Question: at which pressure does GaAlAs2 (P3m1) reach a lattice parameter a of 3.883 Å, to within 0.006 Å? The answer comes from PET-OMat-S+D3(BJ) calculations run in UPET. We only have calculations at 0, 2, 4 and 8 GPa, so those are the settings to choose from.

A first calculation at 0 GPa comes out at 4.004 Å. The value so far is too high. Since pressure usually shortens the lattice parameters, the next setting to try is 2 GPa, which gives 3.968 Å.

Going by a straight line through the last two runs, the target should be at about 6.7 GPa. Running at the nearest setting, 8 GPa, gives 3.880 Å. That counts as a match for the target, and the search ends here after three runs.